A survey of crystals of two elements in pursuit of a target minimum direct gap

Among 10 crystals of two elements, the search is for a crystal with a minimum direct gap of 4.06 eV, allowing 0.20 eV. Each candidate's minimum direct gap is computed in turn with HSEsol in VASP. Relaxation of the crystal structures preceded these calculations and was carried out with PBEsol.

The mean atomic mass is already known for each candidate and is listed in the following table.

```
candidate    structure  mean atomic mass (u)
CsCl         rock salt                 84.18
AlN          NiAs type                 20.49
Mg3As2           P-3m1                 44.55
ZnTe          wurtzite                 96.49
GeO2          P4_2/mnm                 34.88
PtS           P4_2/mmc                113.57
PbF2          fluorite                 81.73
CdSe       zinc blende                 95.69
HfO2          P2_12_12                 70.16
TeSe                C2                103.29
```

The choice of candidates is guided by a trend seen in earlier results for crystals of two elements, in which a higher mean atomic mass is mostly accompanied by a smaller minimum direct gap. Beginning with TeSe, the minimum direct gap is found to be 0.56 eV. The result falls short of the target, and the search turns to a lower mean atomic mass. The choice is Mg3As2, at 44.55 u, which yields 1.65 eV. With the value below the target, AlN is chosen for its lower mean atomic mass of 20.49 u. Its result is 6.61 eV. The target should lie near a mean atomic mass of 32.86 u, by a straight line through the last two results. GeO2 has 34.88 u, the nearest value left. The calculation gives 3.50 eV. The search ends without a candidate to propose. Its guiding rule and the values computed so far narrow the mean atomic mass of the desired crystal to the range from 20.49 u to 34.88 u, and no candidate left untried falls inside it. Of the crystals examined, GeO2 came closest, at 3.50 eV.